### Finding the biaxial strain in the (0001) plane that gives HfSiC2 (P6_3mc) a target band gap

This workflow looks for the biaxial strain in the (0001) plane that brings the band gap of HfSiC2 (P6_3mc) to 1.53 eV, with a tolerance of 0.03 eV. The calculations use HSE06 in VASP. Before these calculations, the structures had been relaxed with a different method, PBEsol. No run can be made at settings other than -1.6, -0.8, 0, +0.8 and +1.6 %.

The first run, at +1.6 %, gives 2.09 eV. With the first run at the edge of the available settings already too high, the search can only continue in one direction. It proceeds to 0 %, where the result is 1.78 eV. A straight line through the last two runs reaches the target at about −1.29 %. The nearest available setting is −1.6 %, which gives 1.40 eV. A linear estimate from the last two results places the target near −1.05 %. The next run is therefore at −0.8 %, the closest setting available, and it gives 1.55 eV. This value matches 1.53 eV within the tolerance, which ends the search.